Search for the pressure that gives TiO2 (P4_2/mnm) a target effective hole mass

At which pressure does TiO2 (P4_2/mnm) have an effective hole mass of 3.330 mₑ? A deviation of up to 0.050 mₑ is accepted. The search uses PBE calculations run in VASP. No runs can be made at settings other than 0, 3, 6 and 12 GPa.

A first run at 12 GPa gives 2.403 mₑ.

The first run used a setting at one end of the range. Its result was too low. Only settings on one side now remain. The next run uses 3 GPa. It gives 2.949 mₑ.

A straight line through the last two runs reaches the target at about -3.3 GPa. The nearest available setting is 0 GPa. It gives 3.307 mₑ.

This matches the target of 3.330 mₑ closely enough. The search ends.